Screening crystals that contain caesium for a target transverse speed of sound

The target is a transverse speed of sound of 0.797 km/s, within 0.040 km/s. There are 16 crystals that contain caesium to choose from. Each is calculated in turn with PET-OMat-S in UPET 0.3.1.

For each candidate, earlier calculations provide the volume per atom. These values are given in the table.

| candidate | structure | volume per atom (Å³) |
|---|---|---|
| Cs2ZrFe3F12 | R-3m | 18.46 |
| Cs2MoBr3Cl3 | R3m | 35.67 |
| Cs2AgSbBr6 | Fm-3m | 36.82 |
| CsCd4P3 | P4/mmm | 27.05 |
| Cs2NiBrCl5 | I4mm | 32.25 |
| Cs2SnPbCl6 | P4/mmm | 36.78 |
| CsSrI3 | cubic perovskite | 54.37 |
| CsSnF3 | cubic perovskite | 22.15 |
| Cs2SnICl5 | I4mm | 37.39 |
| Cs2AlAgBr6 | Fm-3m | 32.69 |
| Cs2TlNiF6 | Fm-3m | 18.30 |
| CsGeI2Cl | Pmmm | 39.26 |
| Cs4Sb3P3 | Cm | 45.35 |
| Cs4Sb3As3 | Cm | 46.79 |
| Cs3KAg2As2 | Pm | 37.06 |
| Cs4NbBiBr12 | R-3m | 41.93 |

We choose candidates using a trend in earlier results for crystals that contain caesium. In these, the transverse speed of sound is mostly lower when the volume per atom is larger.

We start with Cs2NiBrCl5, which gives 1.117 km/s. Since the value is too high, we move to a larger volume per atom. The candidate is Cs4NbBiBr12 (41.93 Å³), which gives 0.818 km/s. This crystal meets the target. The search took two runs.